**Choice of the shear strain between [001] and [110] for a given minimum direct gap of AlAs (zinc blende)**

At which shear strain between [001] and [110] does the minimum direct gap of AlAs (zinc blende) reach 2.47 eV, within 0.01 eV? We answer this with G0W0@PBE calculations in ABINIT. The geometries used here come from a prior PBE relaxation. The choice of setting is limited to 0, +1.5, +3 and +4.5 %.

The first run, at +1.5 %, gives 2.41 eV. The value is below the target. To find the direction, we run at 0 % and get 2.47 eV. This value is within the tolerance of the target. The search took two runs in total.